The question is at which pressure the density of ZnCdSe2 (P3m1) reaches 5.736 g/cm³, within 0.030 g/cm³. We answer it with PBEsol calculations in the unnamed plane-wave code. For this question, only the settings 0, 2, 4 and 6 GPa are open to us in the runs.

We start at 0 GPa and obtain 5.542 g/cm³. Known from physics: pressure raises the density. With the current value too low, the search moves to 2 GPa and obtains 5.728 g/cm³. This lies within the tolerance around the target of 5.736 g/cm³, so the search ends after two runs.